Task: find the share of Te replaced by S at which CdTe (zinc blende) has a longitudinal speed of sound of 3.33 km/s (tolerance 0.05 km/s). Method: PBE, in CP2K. Restriction: the setting is limited to 0, 25, 50, 75 and 100 %.

Starting at 100 %: 4.12 km/s. Since the first run already sat at an end of the range and came out too high, every remaining candidate lies on one side of it. Next: 50 %. Result: 3.53 km/s. The last two runs, joined by a straight line, put the target near 33 %. Run at 25 %, the closest available: 3.34 km/s. This is close enough to the target, and the search ends here after three runs.

All runs described above are listed below in the order in which they were made.

| share replaced (%) | longitudinal speed of sound (km/s) |
|---|---|
| 100 | 4.12 |
| 50 | 3.53 |
| 25 | 3.34 |